The task is to find, among 13 crystals that contain niobium, a crystal with a density of 10.511 g/cm³ to within 0.200 g/cm³. Each candidate is calculated in turn with r2SCAN in the unnamed code.

For each candidate, the mean atomic mass is already available, as shown in the following table.

| candidate | mean atomic mass (u) |
|---|---|
| NbAl6W (Cmmm) | 54.8 |
| NaLi3Nb4O12 (C2) | 30.4 |
| NbCrW2P2 (P4mm) | 95.8 |
| Ti3Nb3Al2C4 (P-3m1) | 43.7 |
| TaNbRuN3 (Amm2) | 69.5 |
| Ba3MgNb2O9 (P-3m1) | 51.1 |
| HfNbC2 (P4/mmm) | 73.9 |
| NbAl (I4_1/amd) | 59.9 |
| SrNb6O16 (Amm2) | 39.2 |
| TaNbAl2O8 (Cm) | 38.0 |
| ZrNbSi (P3m1) | 70.7 |
| NbGaO4 (Cmmm) | 37.8 |
| LuNbO4 (I4_1/a) | 55.3 |

For crystals that contain niobium, earlier results indicate that the density is mostly higher where the mean atomic mass is higher, and the search made use of this.

We begin with SrNb6O16, which gives 5.040 g/cm³.

The result is below the target, so HfNbC2, with a higher mean atomic mass of 73.9 u, is calculated next and gives 10.377 g/cm³.

Its value matches the target of 10.511 g/cm³ within the tolerance, so this crystal is the one the search was looking for.